Calculations with PBE in SIESTA are used to locate the biaxial strain in the (100) plane at which the volume per atom of WMo (Cmmm) reaches 15.67 Å³ to within 0.04 Å³. Runs are limited to -2, -1, 0, +1 and +2 %, and no intermediate settings are available.

The initial calculation at 0 % yields 16.04 Å³.

Physically, stretching a crystal usually gives it more volume. As the value so far is too high, the next run was made with -2 %, which yields 15.65 Å³.

The deviation from the target is now within the tolerance. In all, two runs were made.